Finding the strain along [1-100] under uniaxial stress that gives SiC (R3m) the wanted volume per atom

To find at which strain along [1-100] under uniaxial stress the volume per atom of SiC (R3m) comes to 10.386 Å³, within 0.020 Å³, we ran calculations with non-SCC DFTB in DFTB+. Runs are possible at -3, -1.5, 0, +1.5 and +3 % and at no other setting.

Starting at 0 %, the calculation gives 10.545 Å³. With the result too high, the choice of the next setting follows from the fact that stretching a crystal usually gives it more volume. Running -1.5 % gives 10.430 Å³.

The last step went the right way but not far enough, so the next run is at -3 %, further on. It gives 10.321 Å³. The target of 10.386 Å³ falls between the results of neighbouring settings -3 % and -1.5 %. Neither of these is within the tolerance, and there is no setting in between, so the search stops here. The closer of the two is -1.5 %, with 10.430 Å³. On a straight line between the two results, 10.386 Å³ would be reached at about -2.1 %.